# Selecting among films with (10-10) faces by ionisation energy

The search covers 9 films with (10-10) faces, looking for an ionisation energy of 6.180 eV with a tolerance of 0.070 eV. Each candidate is calculated separately with HSE06@PBE in GPAW. All structures were first relaxed with PBEsol and then used for these calculations.

The following table collects the band gap of each candidate from earlier calculations.

| candidate | crystal structure | film | band gap (eV) |
|---|---|---|---|
| GaInO3(10-10) | P6_3/mmc | 11.5 Å | 2.6 |
| MgTe(10-10) | wurtzite | 4.0 Å | 3.6 |
| AlGa3In2As6(10-10) | P31m | 6.1 Å | 1.4 |
| AgCl(10-10) | wurtzite | 3.6 Å | 3.3 |
| ZnSe(10-10) | – | 14 Å, Se at the surface | 2.7 |
| CdSe(10-10) | wurtzite | 7.5 Å | 2.1 |
| Al6SeC3S2(10-10) | – | 10 Å, Al at the surface | 2.4 |
| ZnO(10-10) | wurtzite | 11.2 Å | 2.6 |
| AlGa3In2N6(10-10) | P31m | 14.8 Å | 2.4 |

For films with (10-10) faces, earlier results link a larger band gap with a higher ionisation energy in most cases, which indicates where to look next.

Calculation starts with AlGa3In2As6(10-10), whose ionisation energy comes out at 5.528 eV. Since the result falls short of the target, the next choice is CdSe(10-10), whose band gap of 2.1 eV is larger. It yields 6.223 eV. This is the crystal sought, and the search ends.